We look for the pressure that brings the mean nearest-neighbour distance of MgSiAs2 (I-42d) to 2.4078 Å, to within 0.0020 Å, with PBEsol calculations run in VASP. No setting other than 0, 0.5, 1 and 2 GPa can be run.

The first run, at 0 GPa, gives 2.4249 Å. So far the result is too high, and pressure usually brings the atoms closer together. The search therefore moves to 0.5 GPa and obtains 2.4190 Å. A straight line through the last two runs reaches the target near 1.45 GPa. The nearest available setting is 1 GPa, which gives 2.4133 Å. The change helped but was not enough. At 2 GPa, further along, the result is 2.4026 Å. The target 2.4078 Å is bracketed by the neighbouring settings 1 GPa and 2 GPa, but neither result is close enough, so the search stops without a hit. 2 GPa is closest at 2.4026 Å. Interpolating linearly yields about 1.51 GPa.